The aim is a strain normal to the plane of -3.009 % for ZnCd2HgS4 (Pm), within 0.300 %. The biaxial strain in the (001) plane required is searched for with r2SCAN in VASP 6.6.1. Calculations are available for -3, -1.5, +1.5 and +3 % only.

At -3 %, the first run yields 3.317 %.

The result is too high, and a crystal that is stretched in a plane usually gets thinner across it. The next setting is therefore -1.5 %, for which 1.625 % is obtained.

Linear estimation from the last two results gives about +2.6 %. At +3 %, the nearest setting available, -3.164 % is obtained.

With this, the tolerance is satisfied. In total, three runs were made.